To settle which biaxial strain in the (11-20) plane yields a maximum zone-centre phonon frequency without LO shift of 314 cm⁻¹ for AlSb (wurtzite), within 1 cm⁻¹, a series of PBE calculations was run in VASP. Because runs can only be performed at -0.5, 0, +0.5 and +1 %, the question comes down to choosing among these settings.

Starting at 0 %, the calculation returns 311 cm⁻¹. That is too low, but a single run does not reveal which way to go, so a second run follows at +0.5 %. It gives 308 cm⁻¹. A linear estimate from the last two runs points to roughly -0.50 %, so the next run uses the nearest available setting, -0.5 %, and yields 314 cm⁻¹. This result is close enough to the target of 314 cm⁻¹, and the search stops.